I wanted to find, among 11 crystals that contain sulfur, one with an effective electron mass of 0.05 mₑ give or take 0.01 mₑ. Each candidate was calculated in turn with PBE+U in VASP 6.6.1.

For each candidate, the band gap is known from earlier calculations and is shown below.

<table>
<tr><th>candidate</th><th>structure</th><th>band gap (eV)</th></tr>
<tr><td>MgPb2SeS2</td><td>P3m1</td><td>0.6</td></tr>
<tr><td>Cu4SO</td><td>P-43m</td><td>1.4</td></tr>
<tr><td>InCuSeS</td><td>Cc</td><td>0.3</td></tr>
<tr><td>Cu2Ag2SO</td><td>Cmm2</td><td>0.8</td></tr>
<tr><td>Zn2TeS</td><td>R3m</td><td>0.5</td></tr>
<tr><td>Cu2S</td><td>Pn-3m</td><td>2.3</td></tr>
<tr><td>ZnPbS2</td><td>P3m1</td><td>1.0</td></tr>
<tr><td>HgPb2SeS2</td><td>P3m1</td><td>0.4</td></tr>
<tr><td>BaTiSO2</td><td>P4/mmm</td><td>0.9</td></tr>
<tr><td>HgPbS2</td><td>P3m1</td><td>0.6</td></tr>
<tr><td>MgPbS2</td><td>P3m1</td><td>1.2</td></tr>
</table>

In earlier results for crystals that contain sulfur, the ones with a larger band gap mostly had a larger effective electron mass, which is what I used here. The first candidate is Cu4SO, and its effective electron mass comes out as 0.48 mₑ. This is too high, so a crystal with a smaller band gap is next: HgPb2SeS2, with 0.4 eV. It gives 0.21 mₑ. With the value too high, the next candidate is InCuSeS, with a smaller band gap (0.3 eV). It yields 0.05 mₑ. That matches 0.05 mₑ, so this is the crystal I was after, found in three runs.